The volume per atom at which the pressure of La (diamond) equals 3 GPa within 1 GPa is sought. Calculations are carried out with LDA in the unnamed plane-wave code. Runs are restricted to the settings 30.446, 31.83, 33.214, 34.598, 35.982 and 37.366 Å³.

The initial setting is 37.366 Å³, for which the calculation gives -4 GPa.

So far the result is too low. It is known that a smaller volume means a higher pressure. The search is therefore moved to 33.214 Å³, and 3 GPa is obtained. This result is accepted as within the tolerance, and the search is concluded.